Among 12 crystals of space group I2_12_12_1 that contain sulfur, a crystal with a lattice parameter b of 5.40 Å is sought, with a tolerance of 0.03 Å. Each candidate is calculated in turn, using PBEsol in VASP 6.6.1. The candidates and their known mean atomic masses are listed below.

\begin{tabular}{lr}
\hline
candidate & mean atomic mass (u) \\
\hline
LiGaSeS & 46.92 \\
AlAuTeS & 95.90 \\
AlAuSeS & 83.75 \\
TiSeS & 52.97 \\
AlCuSeS & 50.39 \\
InAgSeS & 83.43 \\
GeSeS & 61.22 \\
CuBSeS & 46.35 \\
NaInTeS & 74.37 \\
Zn2SeS & 60.45 \\
AlCuTeS & 62.55 \\
AlAgTeS & 73.63 \\
\hline
\end{tabular}

Earlier results for crystals of space group I2_12_12_1 that contain sulfur point to a relation between mean atomic mass and lattice parameter b. A higher mean atomic mass mostly comes with a larger lattice parameter b. The search is guided by this relation. The first candidate, Zn2SeS, gives 5.50 Å. The result is above the target. The next candidate, TiSeS, has a lower mean atomic mass of 52.97 u and gives 5.51 Å. The result for TiSeS moved away from the target, against the rule of thumb. The mean atomic mass is therefore not all that counts. Since the result is too high, AlCuSeS is chosen next for its lower mean atomic mass of 50.39 u. It yields 5.41 Å. This crystal is therefore the one that was sought.